Finding the pressure at which HfTi6C7 (R-3m) reaches a set mean nearest-neighbour distance

The task is to find the pressure at which HfTi6C7 (R-3m) has a mean nearest-neighbour distance of 2.1284 Å, to within 0.0020 Å. I use GFN1-xTB in tblite for the runs. Calculations can be run at 0, 4, 8 and 12 GPa, but not at values in between or beyond these.

I start at 0 GPa, which gives 2.1402 Å.

At this point the result was too high. It is known that pressure usually brings the atoms closer together, so the next run used 4 GPa and gave 2.1294 Å.

With that, the target is met and no further runs are needed.